Which of 11 crystals that contain sulfur had a maximum zone-centre phonon frequency without LO shift of 293 cm⁻¹, within 7 cm⁻¹? To find out, we calculated the maximum zone-centre phonon frequency without LO shift of one candidate at a time, using SevenNet-l3i5 in SevenNet 0.13.0. For every candidate, the mean atomic mass was known in advance. It is given in the table below.

\begin{tabular}{lrr}
\hline
candidate & structure & mean atomic mass (u) \\
\hline
LiVGaS4 & Imma & 36.5 \\
MgCdS2O8 & Amm2 & 27.4 \\
Ga3Te2S & P-3m1 & 82.7 \\
Zn2GaAgS4 & Pmn2\_1 & 54.6 \\
Zn3CdSe3S & R3m & 72.2 \\
Zr3Hf2S10 & C2/m & 63.4 \\
RbLaTi2S6 & P4/mmm & 51.2 \\
Mg6TeSe2S3 & P4/mmm & 44.0 \\
GaGeSbS4 & I-4m2 & 56.1 \\
Li3Bi2PS6 & P-3m1 & 55.2 \\
Hf3SnS8 & P-4m2 & 75.9 \\
\hline
\end{tabular}

Among crystals that contain sulfur, a higher mean atomic mass had mostly gone together with a lower maximum zone-centre phonon frequency without LO shift in earlier results. This pattern helped us decide which candidate to try.

1. Our first calculation was for LiVGaS4, which gave 393 cm⁻¹.
2. This was too high, so next we chose a crystal with a higher mean atomic mass: Mg6TeSe2S3, whose mean atomic mass is 44.0 u. It gave 292 cm⁻¹.

The value lay within the tolerance, so this crystal was the one, and the search was complete after two runs.